This section determines, by PBEsol calculations in VASP, the biaxial strain in the (001) plane for which the volume per atom of Si2Ge3Sn (I-4m2) is 23.246 Å³, within 0.040 Å³. The setting can take only the values -1.5, -0.75, 0, +0.75 and +1.5 %, and no others are available for calculation.

The search begins at +1.5 %, where the result is 23.852 Å³. At this stage the result was too high. It is known that stretching a crystal usually gives it more volume. Accordingly, the search moved to 0 %, where the calculated value was 23.441 Å³. The straight line through the two most recent points crosses the target at about -0.71 %. A run at -0.75 %, the nearest available setting, gives 23.230 Å³. The target of 23.246 Å³ is reached at -0.75 %, with a value of 23.230 Å³. This completes the search after three runs.